Problem: find the biaxial strain in the (100) plane for which the volume per atom of TlMo2BiO6 (Pmm2) equals 13.565 Å³ within a tolerance of 0.050 Å³. Calculations use rev-vdW-DF2 in VASP. Consider only -3, -1.5, 0, +1.5 and +3 %, since runs at any other setting are not possible here.

The run at 0 % returns 13.140 Å³. The current result is too low. It is known that stretching a crystal usually gives it more volume. The search therefore moves to +3 %, which gives 13.595 Å³. This lies within the tolerance, and the search ends. An interpolation between the calculated points places an exact 13.565 Å³ at roughly +2.80 %.